Target: a density of 5.601 g/cm³, within 0.005 g/cm³, for Zn5Te4Se (Imm2). Setting varied: biaxial strain in the (001) plane. Method: PET-OMat-S+D3(BJ) in UPET. No setting other than 0, +0.75, +1.5 and +2.25 % can be run.

A first calculation at 0 % returns 5.630 g/cm³. So far the result is too high. Because stretching a crystal usually lowers its density, the search moves to +1.5 %. The result there is 5.570 g/cm³. By a linear estimate the target lies at about +0.73 %. The run at +0.75 %, the nearest setting, gives 5.600 g/cm³. This matches the target within the tolerance. The search ends here, after three runs.